The minimum direct gap of Ga3InO6 (Cm) as a function of biaxial strain in the (010) plane

At which biaxial strain in the (010) plane does the minimum direct gap of Ga3InO6 (Cm) come to 1.80 eV, within 0.01 eV? We answer this with PBE calculations in VASP. Runs are available at -3, -2, -1 and 0 % and at no other setting.

At 0 %, the first calculation yields 1.69 eV. Because the first run sits at an extreme setting and falls short of the target, every remaining candidate lies on one side of it. The next run uses -1 % and yields 1.75 eV. From the last two runs, a linear estimate puts the target at about -1.8 %. The run at -2 %, the nearest available setting, returns 1.80 eV. This falls inside the tolerance, and no further run is needed.